# A crystal of required minimum direct gap, sought among crystals that contain arsenic

Which of 11 crystals that contain arsenic has a minimum direct gap of 0.8 eV, within 0.1 eV? The minimum direct gap is calculated for one candidate at a time with r2SCAN+D3(BJ) in GPAW 26.7.0. Before these calculations, the structures were relaxed with LDA. For all candidates the mean atomic mass is available in advance:

| candidate | structure | mean atomic mass (u) |
|---|---|---|
| Al4GaAs5 | Imm2 | 55 |
| Al3As2P | Imm2 | 44 |
| Ga3As2P | P3m1 | 65 |
| Ga3As2P | Imm2 | 65 |
| Al3AsP2 | Imm2 | 36 |
| In3As2P | Imm2 | 88 |
| In3AsP2 | Imm2 | 80 |
| In2AsP | P-4m2 | 84 |
| GaInAsP | R3m | 73 |
| Ga3AlAs4 | Cm | 67 |
| AlGa2As3 | P3m1 | 65 |

The choice is guided by earlier results for crystals that contain arsenic, in which a higher mean atomic mass is mostly accompanied by a smaller minimum direct gap. The search begins with Al4GaAs5, which gives 1.8 eV. The value lies above the target, so In2AsP, whose mean atomic mass of 84 u is higher, is calculated next, giving 0.7 eV. That result is within the tolerance, and this crystal is therefore the one sought.